## Screening the band gap of crystals of space group C2/m

Among 12 crystals of space group C2/m, we seek one whose band gap is 1.759 eV within 0.100 eV, calculating candidates one by one with WC in GPAW 26.7.0. The crystal structures had been relaxed beforehand with PBEsol.

Each candidate comes with a known mean atomic mass, listed here.

```
candidate	mean atomic mass (u)
NaLiAl2O4	18
CdP2O6	30
Cs2PbSe3	118
SiGe3O8	31
GaInS3	56
GaInO3	47
SbTeSe	109
Zn13Fe	65
Si3SnO8	28
Sb4Te3Se3	111
Ta8Nb2C5	113
GaInSe3	84
```

For crystals of space group C2/m, earlier results link a higher mean atomic mass with a smaller band gap in most cases, which indicates where to look next.

The search opens with Zn13Fe, at 0.000 eV.

The value is too low, which points to a lower mean atomic mass. The next candidate, Si3SnO8 at 28 u, gives 3.095 eV.

Following a straight line through the two latest results, the target lies at a mean atomic mass near 44 u, so GaInO3 (47 u), the nearest remaining candidate, is tried and gives 1.383 eV.

Joining the last two points by a straight line gives about 43 u as the mean atomic mass for the target. Among those left, SiGe3O8 at 31 u is nearest, with a result of 2.203 eV.

At this point the search is closed without a result. Its guiding rule and the values obtained so far require mean atomic mass between 31 u and 47 u. The untried candidates all lie outside this window. The nearest computed value was GaInO3's, at 1.383 eV.